Lattice parameter c of Li2AsCl (P-6m2) as a function of pressure

At which pressure does the lattice parameter c of Li2AsCl (P-6m2) reach 11.585 Å, within 0.030 Å? r2SCAN calculations in the unnamed code are used to find out. Runs are restricted to 0, 2, 4, 6 and 8 GPa, with no intermediate settings possible.

A first calculation at 0 GPa returns 11.812 Å.

The value so far is too high. Since pressure usually shortens the lattice parameters, the next run uses 2 GPa, which gives 11.591 Å.

This is within the tolerance, so the search ends after two runs.